Search over strain along [110] under uniaxial stress for SrHfO3 (P4/mbm). Target volume per atom: 13.623 Å³ ± 0.010 Å³. Method r2SCAN, program VASP. Only -1.5, -0.75, 0, +0.75 and +1.5 % are open for calculation.

The starting run, at +0.75 %, yields 13.692 Å³.

As stretching a crystal usually gives it more volume, a value that is too high calls for a step toward −0.75 %. That run gives 13.557 Å³.

The last two runs put the target at about −0.02 % on a straight line. The closest setting, 0 %, gives 13.624 Å³.

That meets the target of 13.623 Å³ within tolerance. Search closed after three runs.